# Finding, among crystals of space group R3m that contain oxygen, a crystal that meets a required effective hole mass

Among 11 crystals of space group R3m that contain oxygen, we look for one whose effective hole mass comes to 1.21 mₑ within 0.03 mₑ, calculating the effective hole mass with PBE in SIESTA 5.4.2 for one candidate after another. The geometries on which these values rest were obtained earlier by relaxation with PBEsol.

For each of the candidates, the band gap has been determined in previous calculations. The values are as follows.

```json
[
  {"candidate": "Zn3AlGaO6", "band gap (eV)": 1.513},
  {"candidate": "CaZr2PbO6", "band gap (eV)": 3.645},
  {"candidate": "HfTiPb2O6", "band gap (eV)": 2.556},
  {"candidate": "Zn3In2O6", "band gap (eV)": 0.768},
  {"candidate": "Sc2Zn2CdO6", "band gap (eV)": 1.528},
  {"candidate": "MgAl3GaCdO8", "band gap (eV)": 3.201},
  {"candidate": "InGaZnO4", "band gap (eV)": 1.352},
  {"candidate": "Zn3Ga2O6", "band gap (eV)": 1.178},
  {"candidate": "Zn2In2CdO6", "band gap (eV)": 0.335},
  {"candidate": "Zn3Al2O6", "band gap (eV)": 1.856},
  {"candidate": "Sc2Zn3O6", "band gap (eV)": 2.242}
]
```

The candidates are chosen with a rule drawn from earlier results for crystals of space group R3m that contain oxygen, in which those with a larger band gap have mostly shown a larger effective hole mass.

The search starts with Zn2In2CdO6, and the result is 0.53 mₑ. To raise the result, a crystal with a larger band gap is chosen, namely HfTiPb2O6 at 2.556 eV, and it yields 0.61 mₑ. As the last result is too low, we move to CaZr2PbO6, whose band gap is larger at 3.645 eV, and obtain 1.65 mₑ. A linear estimate through the last two points gives a band gap of about 3.184 eV for the target. The remaining candidate closest to this is MgAl3GaCdO8, with 3.201 eV, and the calculation gives 1.19 mₑ. That agrees with 1.21 mₑ within the tolerance, so this crystal is the one we were looking for.